For HfNiSi (half-Heusler), find the biaxial strain in the (001) plane at which the strain normal to the plane comes to -2.86 % within 0.30 %. Each run is a calculation with SevenNet-0 in SevenNet. At settings other than -3, -1.5, +1.5 and +3 %, no runs are possible.

Run one is made at +1.5 % and gives -1.46 %.
Known from physics: a crystal that is stretched in a plane usually gets thinner across it. With the current value too high, the search moves to +3 % and obtains -2.75 %.
That result is close enough to the target of -2.86 %, and the search stops after two runs.